The aim is to find which of 8 crystals that contain nitrogen has a minimum direct gap of 4.73 eV, to within 0.10 eV. The minimum direct gap is calculated for one candidate at a time with MN12-SX in VASP 6.6.1. Structural relaxation was carried out separately, with r2SCAN, before the present calculations were run.

The candidates, with their previously known mean atomic masses, are these:

```
candidate,mean atomic mass (u)
CdCN2 (R-3m),38.1
Zn2PN3 (Cmc2_1),34.0
LiN3 (C2/m),12.2
KN3 (R-3m),20.3
YSc2In2N5 (R-3m),47.8
YSc2In2N5 (R3m),47.8
YSc2InN4 (P4mm),43.7
GaN (rock salt),41.9
```

Previous results show a tendency, within crystals that contain nitrogen, for a higher mean atomic mass to go with a smaller minimum direct gap. This informs the order in which candidates are examined. GaN is taken first, and its minimum direct gap is 4.19 eV. This is too low, so a crystal with a lower mean atomic mass comes next: CdCN2, whose mean atomic mass is 38.1 u. It gives 3.30 eV. With CdCN2 the value drifted away from the target instead of approaching it. This indicates that the mean atomic mass is not the whole story, and the search continues. With the value below the target, a candidate with a lower mean atomic mass is needed, and KN3 (20.3 u) gives 4.74 eV. The answer is KN3, with 4.74 eV, found after three runs.